The search covers 13 crystals that contain calcium, with a target mean nearest-neighbour distance of 2.81 Å and a tolerance of 0.05 Å. Calculations are made with HSE06 in the unnamed code, one candidate at a time. Each candidate is listed below together with its known mean atomic mass.

\begin{tabular}{lrr}
\hline
candidate & structure & mean atomic mass (u) \\
\hline
Sr4Ca2Li3Pt3 & P1 & 86.4 \\
BaCa3Sb2O & I4mm & 73.9 \\
Ba2Sr2CaO5 & Cm & 57.0 \\
Ca2AlRuO6 & Fm-3m & 30.4 \\
Ba2SrCaLi4Bi4 & C2/m & 105.5 \\
BaCaAlRuO6 & F-43m & 40.1 \\
Ca2PtO4 & Pbam & 48.5 \\
CaCo2O6 & P-31m & 28.2 \\
Ca3SiO & Pm-3m & 32.9 \\
Ba2SrCaAg4Bi4 & C2/m & 139.1 \\
CaWO4 & I4\_1/a & 48.0 \\
CaTe & NiAs type & 83.8 \\
Ca3V2O8 & C2/m & 26.9 \\
\hline
\end{tabular}

Earlier results for crystals that contain calcium show that those with a higher mean atomic mass mostly have a larger mean nearest-neighbour distance. This is used to guide the choice of candidates.

1. First, Ba2Sr2CaO5 is calculated. Its mean nearest-neighbour distance is 2.50 Å.
2. This is too low, so a crystal with a higher mean atomic mass is taken next: CaTe, with 83.8 u. It gives 3.20 Å.
3. A straight line through the last two results puts the target at a mean atomic mass of about 68.9 u. BaCa3Sb2O comes nearest among those left (73.9 u) and gives 2.78 Å.

The crystal sought is thus identified after three runs.